Tuning the lattice parameter a of KScAg4O4 (I-4m2) through the pressure

In this example we search for a value of the pressure. At that value, the lattice parameter a of KScAg4O4 (I-4m2) should be 5.1704 Å, give or take 0.0200 Å. We use PBEsol in VASP for every run. Only the following settings can be chosen for a run: 0, 5, 10 and 20 GPa.

First we try 0 GPa. We obtain 5.4673 Å.
The current value is too high. Here the physics helps, since pressure usually shortens the lattice parameters. The next setting is therefore 5 GPa. It gives 5.2851 Å.
The last two runs define a straight line. That line hits the target near 8.1 GPa. We run at 10 GPa, the nearest setting, and obtain 5.1611 Å.
We have hit the target within the tolerance. The search is over.